Aim: find which of 10 crystals that contain tellurium reaches an effective hole mass of 0.25 mₑ, give or take 0.01 mₑ. Method LDA, program CP2K 2026.2, one crystal at a time.

The minimum direct gap of every candidate is known from earlier calculations. I list them here.

| candidate | structure | minimum direct gap (eV) |
|---|---|---|
| PTeI | P3m1 | 0.9 |
| CsLaTe2 | R-3m | 1.8 |
| Bi4Te3S3 | Cm | 0.3 |
| Zn4Te3Se | P4mm | 0.6 |
| GeBi2Te4 | R-3m | 0.4 |
| Al4TeSeS2 | Pm | 1.6 |
| Ge2Bi2Te5 | P-3m1 | 0.4 |
| Ga6In2TeSe7 | P3m1 | 0.4 |
| Cd4PbTe4Se | R3m | 0.5 |
| MgPbTeSe | P3m1 | 1.3 |

I go by a trend from earlier results for crystals that contain tellurium: the ones with a larger minimum direct gap mostly also have a larger effective hole mass. The first crystal I calculate is Ge2Bi2Te5, with an effective hole mass of 0.05 mₑ. Below target, so I go to PTeI, with a larger minimum direct gap of 0.9 eV, and get 0.34 mₑ. Taking the last two results as a straight line, the target lies at a minimum direct gap near 0.7 eV, so I calculate Zn4Te3Se (0.6 eV) next: 0.25 mₑ. This is the crystal I was looking for, and the search ends after three runs.